A target ionisation energy among films with (110) faces

Here the target is an ionisation energy of 5.67 eV, within 0.07 eV. There are 11 films with (110) faces to choose from. We work through them one at a time with MS2 in GPAW. The geometries come from an earlier relaxation with PBE. Earlier calculations give the band gap of each candidate. They are listed below.

| candidate | crystal structure | film | band gap (eV) |
|---|---|---|---|
| GaAs(110) | zinc blende | 22.4 Å | 0.9 |
| LiZnN(110) | half-Heusler | 10.4 Å | 0.5 |
| KCl(110) | CsCl type | 16.3 Å | 4.8 |
| ZrSnSe4(110) | Imma | 5.4 Å | 1.0 |
| Ga2SbP(110) | Pmn2_1 | 10.7 Å | 1.1 |
| ZnS(110) | zinc blende | 9.6 Å | 2.7 |
| PbTe(110) | rock salt | 11.6 Å | 0.4 |
| LiGaS2(110) | I-42d | 10.0 Å | 3.2 |
| AlAs(110) | zinc blende | 18.2 Å | 1.3 |
| AlP(110) | zinc blende | 5.8 Å | 0.7 |
| Cs2GeF6(110) | Fm-3m | 6.5 Å | 6.5 |

For films with (110) faces, earlier results link band gap and ionisation energy. Where the band gap is larger, the ionisation energy is mostly higher too. That steers the search. Start with Cs2GeF6(110). The calculated ionisation energy is 8.16 eV. The result is above the target. We move to ZnS(110), with a smaller band gap of 2.7 eV. Its result is 6.26 eV. Drawing a straight line through the last two results suggests a band gap of about 1.5 eV. Next is AlAs(110), which comes nearest with 1.3 eV. It returns 5.62 eV. That matches 5.67 eV. The search ends after three runs.